### Strain along [010] under uniaxial stress needed for a given volume per atom in Al4Ga4As5P3 (Pm)

Calculations with PET-OMat-S, run in UPET 0.3.1, were used to find the strain along [010] under uniaxial stress that brings the volume per atom of Al4Ga4As5P3 (Pm) to 22.456 Å³, allowing a deviation of 0.020 Å³. Calculations for this entry are available only at -1.6, -0.8, 0, +0.8 and +1.6 %.

The first run, at 0 %, gives 22.563 Å³. So far the result is too high. It is known that stretching a crystal usually gives it more volume, so -1.6 % is the natural next step, and it gives 22.356 Å³.

A linear estimate from the last two results puts the target near -0.83 %, so the next run is at -0.8 %, the closest setting available, and gives 22.460 Å³. The result lies within the allowed deviation from the target, so the search ends after three runs.